The question was at which share of S replaced by Sb the distance to the site's neighbours of InS (sheet) reaches 2.9460 Å, to within 0.0200 Å. I've tried to answer it with PBE calculations in GPAW 26.7.0. I should mention that I'm limited to 0, 5.56, 12.5 and 25 %, and runs at any other setting aren't possible.

I started at 0 %, which gave 2.5464 Å. The first run used a setting at one end of the range, and its result was too low. That leaves only the settings on one side, so I tried 12.5 % next, which gave 2.7951 Å. Going by a straight line through the two most recent runs, the target should lie near 20.1 %. I used the nearest available setting, 25 %, which gave 2.9380 Å. That falls within the tolerance, so no further runs were needed.